The question is which of 10 point defects in crystals that contain nitrogen has a maximum gap near the Fermi level of 2.33 eV, within 0.09 eV. I calculated the maximum gap near the Fermi level one candidate at a time with LDA in CP2K. Here is the change in volume per atom for each candidate, taken from earlier calculations:

```
candidate	crystal structure	defect	change in volume (%)
ScInN2	P-3m1	Sn-doped, cell of 36 atoms	-0.13
Sc2AlGaN4	I-4	Ge-doped, cell of 32 atoms	0.21
AlBN2	C222	25% Si, +3% biaxial strain in the (110) plane	3.86
InN	wurtzite	Se-doped, cell of 48 atoms	0.15
Al2PN	P3m1	Ga-doped, cell of 36 atoms	0.39
ScAlGa2N4	P-42m	Y-doped, cell of 32 atoms	1.62
Ca3BN3	P4/mmm	C-doped, cell of 28 atoms	-0.01
Al2B3N5	Cm	20% C	1.58
YSc2InN4	Pmm2	6.25% C, +2% biaxial strain in the (001) plane	0.14
NaNO3	R-3c	16.7% F	3.59
```

I chose the next candidate using a trend from earlier results: for point defects in crystals that contain nitrogen, a larger change in volume per atom mostly means a larger maximum gap near the Fermi level.

The first candidate is Al2B3N5 with 20% C, and its maximum gap near the Fermi level comes out as 1.22 eV.

The value is too low, so NaNO3 with 16.7% F is tried next for its larger change in volume per atom of 3.59 %. It gives 2.32 eV.

So this crystal is the answer, after two runs.